Which of the crystals of space group P6_3/mcm has the wanted density

The target was a density of 10.3 g/cm³, within 0.2 g/cm³, and the candidates were 12 crystals of space group P6_3/mcm. I calculated them one at a time with LDA in VASP.

Each candidate's mean atomic mass was known in advance and is given here.

```
candidate	mean atomic mass (u)
Hf3Nb2Ga3	116
Hf5Si3	122
Nb5P6	59
Zr5Sn3O	92
Ta3PbS6	94
Nb5N6	50
Ta3SnS6	85
Hf3Ti2Ga3	105
Zr5Si3	68
Ta3MnS6	79
Nb5C6	49
Nb5Si3	69
```

For crystals of space group P6_3/mcm, a higher mean atomic mass had mostly gone with a higher density in earlier results. I chose candidates with that in mind.

My first pick was Ta3PbS6, with a result of 7.5 g/cm³. That was too low, so I took a crystal with a higher mean atomic mass next: Hf5Si3, with a mean atomic mass of 122 u. It gave 11.5 g/cm³. The last two points, on a straight line, pointed to a mean atomic mass of about 114 u. Among the remaining crystals, Hf3Nb2Ga3 with 116 u was closest. It gave 11.0 g/cm³. From a linear estimate based on the last two results, the target corresponded to a mean atomic mass of roughly 108 u. The closest remaining candidate was Hf3Ti2Ga3, at 105 u, which gave 10.2 g/cm³. With this crystal inside the tolerance, the search was complete after four runs.